Problem: find the share of As replaced by P for which the lattice parameter a of InAs (zinc blende) is 6.1321 Å, within 0.0100 Å. Method: calculations with PBE, carried out in VASP. We are restricted to runs at 0, 25, 50, 75 and 100 %.

The search begins with a run at 0 %, which gives 6.1904 Å. Next comes 50 %, which gives 6.0754 Å. It is chosen because the first run, made at the extreme setting, gave a value that was too high, so only settings on the opposite side are left to try. A linear estimate based on the last two runs gives about 25 %. Running at the nearest setting, 25 %, yields 6.1327 Å. That result is close enough to 6.1321 Å, and the search stops after three runs.